Which of these 10 crystals that contain nitrogen has a band gap of 0.89 eV, give or take 0.10 eV? We work through them one by one with rev-vdW-DF2 runs in VASP 6.6.1. Structures come from an earlier relaxation with LDA. We already have the mean atomic mass for all candidates, listed here:

| candidate | mean atomic mass (u) |
|---|---|
| HfSi5N8 (I-4) | 31 |
| TiSi5N8 (I-4) | 21 |
| Sc3In2N5 (Immm) | 43 |
| Si5GeN8 (I-4) | 23 |
| TiN (rock salt) | 31 |
| Zr3N4 (Fd-3m) | 47 |
| ZrSi5N8 (I-4) | 25 |
| Hf3N4 (Fd-3m) | 84 |
| InN (wurtzite) | 64 |
| Ge3N4 (Fd-3m) | 39 |

Earlier results for crystals that contain nitrogen show that those with a higher mean atomic mass mostly have a smaller band gap, which helps pick the next candidate.

We started with Zr3N4. Its band gap comes out at 0.52 eV. Too low, so we chose Sc3In2N5, with a lower mean atomic mass of 43 u. It gives 0.98 eV. So this crystal is the one the search was after. Done after two runs.